On the biaxial strain in the (001) plane required for a given density of MnFe3Co4 (Cm)

This section seeks the biaxial strain in the (001) plane that brings the density of MnFe3Co4 (Cm) to 8.702 g/cm³ within 0.010 g/cm³, using a series of PBEsol calculations in VASP 6.6.1. The set of settings at which calculations were possible is limited to 0, +0.8, +1.6 and +2.4 %.

Calculated at +0.8 %, the value is 8.611 g/cm³. At this stage the result is too low. It is known that stretching a crystal usually lowers its density, and the search therefore moves to 0 %. This setting gives 8.697 g/cm³. The result is therefore within the tolerance, and the search concludes.